Which of the crystals that contain platinum reaches a given maximum atomic spin moment

To find a crystal with a maximum atomic spin moment of 1.625 μB, within 0.060 μB, candidates from a set of 8 crystals that contain platinum are calculated one by one. The calculations use PBEsol in SIESTA. The calculations use structures that had first been relaxed with LDA.

The following table collects the density of states near the Fermi level of the candidates, as found in earlier calculations.

| candidate | DOS within 0.2 eV of the Fermi level (states/eV per atom) |
|---|---|
| Co5Pd2Pt (P3m1) | 0.913 |
| TiFeNi4Pt2 (Pmmm) | 0.568 |
| CoPt (R-3m) | 1.015 |
| MnFeNi4Pt2 (Pmmm) | 0.767 |
| CoNi4PdPt2 (Pmmm) | 1.322 |
| CrFeNi4Pt2 (Pmmm) | 1.078 |
| CoNi4Pt2Ru (Pmmm) | 1.500 |
| MnCoNi3Pt3 (P-4m2) | 1.355 |

Among crystals that contain platinum, earlier results suggest that the maximum atomic spin moment mostly falls as the density of states near the Fermi level rises. The search uses this to choose the next candidate. The first candidate is CoPt, and its maximum atomic spin moment comes out as 1.837 μB. To bring the result down, the search picks a crystal with a higher density of states near the Fermi level: CrFeNi4Pt2 (1.078 states/eV per atom). It gives 3.063 μB. CrFeNi4Pt2 did not follow the rule of thumb: its result lies further from the target. The density of states near the Fermi level is therefore not all that matters. The search goes on. To bring the result down, the search picks a crystal with a higher density of states near the Fermi level: MnCoNi3Pt3 (1.355 states/eV per atom). It gives 3.000 μB. That is above the target. The next candidate therefore has a higher density of states near the Fermi level: CoNi4Pt2Ru, at 1.500 states/eV per atom, which gives 1.660 μB. The search stops here, since this crystal is the one that was looked for.